## Which of the crystals of space group I4/mmm that contain carbon reaches a given mean nearest-neighbour distance

Among 12 crystals of space group I4/mmm that contain carbon, the search looks for one with a mean nearest-neighbour distance of 2.1703 Å (within 0.0200 Å). Each candidate is calculated separately with SevenNet-0 in SevenNet. The following table shows the mean atomic mass of all candidates, known in advance.

```
candidate  mean atomic mass (u)
Nb2Si2C3                   39.7
Hf2Nb2C3                   82.7
Ti4CN2                     33.1
ZrTa2C3                    81.5
Zr4CN2                     57.8
Hf4CN2                    107.7
LuGa2Ni2C                  74.0
Hf2TiC3                    73.5
LaNi2B2C                   48.3
YNi2B2C                    40.0
YC2                        37.6
ZrHf3C2N2                  84.8
```

For crystals of space group I4/mmm that contain carbon, the mean atomic mass and the mean nearest-neighbour distance have mostly risen together in earlier results. Those with a higher mean atomic mass tend to have a larger mean nearest-neighbour distance, and this guides the choice.

1. The first candidate is Ti4CN2, and its mean nearest-neighbour distance comes out as 2.0609 Å.
2. Too low, so the next choice is LaNi2B2C, whose mean atomic mass is higher (48.3 u). The result is 1.9006 Å.
3. The result for LaNi2B2C moved away from the target, against the rule of thumb. So the mean atomic mass is not all that counts, and the search continues. To bring the result up, the search picks a crystal with a higher mean atomic mass: ZrTa2C3 (81.5 u). It gives 2.2302 Å.
4. By a linear estimate from the last two results, the target corresponds to a mean atomic mass near 75.5 u. The closest remaining candidate is LuGa2Ni2C (74.0 u), which yields 2.1898 Å.

It matches the target of 2.1703 Å, so the search ends here.